The formation energy of crystals that contain cobalt and a search for a chosen value

I tried to identify which of 15 crystals that contain cobalt has a formation energy matching -1.53 eV/atom within 0.07 eV/atom. For this I ran PBEsol calculations in GPAW, one candidate at a time. The following table shows the mean nearest-neighbour distance of the candidates, as known from earlier calculations.

| candidate | structure | mean nearest-neighbour distance (Å) |
|---|---|---|
| FeCoPtRh | Pmmm | 2.6129 |
| KCoF3 | cubic perovskite | 2.1844 |
| Co5CuS8 | F-43m | 2.1738 |
| CoNiP2 | Pmma | 2.2777 |
| Co2RhRu | P3m1 | 2.4830 |
| CoNiRuSi6 | I4mm | 2.3264 |
| TiCo6Ge6 | P6/mmm | 2.4205 |
| MgCoO2 | P3m1 | 1.9558 |
| InCo4Bi | P-6m2 | 2.4724 |
| CaCo2S4 | spinel | 2.3252 |
| Al4Co | I4/m | 2.6445 |
| CoNiCu2 | Pmmm | 2.4588 |
| Al6Co2NiCuPt2 | Pmm2 | 2.5048 |
| NbCo2 | CdI2 type | 2.4840 |
| Fe2CoNi | Heusler | 2.4349 |

Earlier results for crystals that contain cobalt show that those with a larger mean nearest-neighbour distance mostly have a higher formation energy. I used this to guide my choice.

For InCo4Bi, the first candidate, I got a formation energy of 0.38 eV/atom.

This was too high, so I chose a crystal with a smaller mean nearest-neighbour distance next: MgCoO2, whose mean nearest-neighbour distance is 1.9558 Å. It gave -1.58 eV/atom.

This crystal is the one I was looking for, so the search ended there.